Question: which of 11 germanium-doped crystals that contain sulfur has a substitution energy of 2.6 eV, within 0.1 eV? The substitution energy is calculated for one candidate at a time with PBE in VASP 6.6.1.

Candidates and their change in volume per atom from prior calculations:

```
candidate	crystal structure	defect	change in volume (%)
Lu4P2S3	P-6m2	Ge-doped, cell of 27 atoms	1.26
AlGaCu2S4	I-4	Ge-doped, cell of 32 atoms	1.44
PdSbS	P2_13	Ge-doped, cell of 24 atoms	-1.63
FeCu2SnS4	Fmm2	Ge-doped, cell of 32 atoms	-1.64
AlInS3	R3c	Ge-doped, cell of 30 atoms	-0.67
Cs2TiPS	Pmmm	Ge-doped, cell of 25 atoms	1.05
Li2Mg3As2S	P4/mmm	Ge-doped, cell of 32 atoms	0.46
Ag3AsS4	P-43m	Ge-doped, cell of 32 atoms	-0.38
Hf3As2S3	P-62m	Ge-doped, cell of 24 atoms	-0.11
Cu3BiS3	P2_12_12_1	Ge-doped, cell of 28 atoms	-1.01
Cu2ZnSnS4	I-4	Ge-doped, cell of 32 atoms	-1.66
```

Guide for the search: in germanium-doped crystals that contain sulfur, earlier results pair a larger change in volume per atom mostly with a higher substitution energy. For Ge-doped AlInS3, calculated first, the result is 1.2 eV. Being below the target, this result points to a crystal with a larger change in volume per atom. Ge-doped Cs2TiPS, whose change in volume per atom is 1.05 %, gives 0.8 eV. Ge-doped Cs2TiPS does not follow the rule of thumb: its result is further from the target. Other factors besides the change in volume per atom play a part. Since the value is below the target, Ge-doped AlGaCu2S4 follows, with its larger change in volume per atom of 1.44 %. It gives 2.7 eV. That matches the target within tolerance. The search ends with this crystal.